We ask at which biaxial strain in the (100) plane the mean nearest-neighbour distance of KLaSn2O6 (P4/mmm) reaches 2.1968 Å, within 0.0020 Å, and answer with MACE-MPA-0 calculations in MACE. We restrict the search to -1.6, -0.8, 0, +0.8 and +1.6 %, since these are the only settings at which a run is possible.

The first run, at 0 %, gives 2.2079 Å.

So far the result is too high. We know that stretching a crystal usually moves its atoms apart. This points us to -0.8 %, and the run there gives 2.1974 Å.

With this value inside the tolerance, the search is complete after two runs.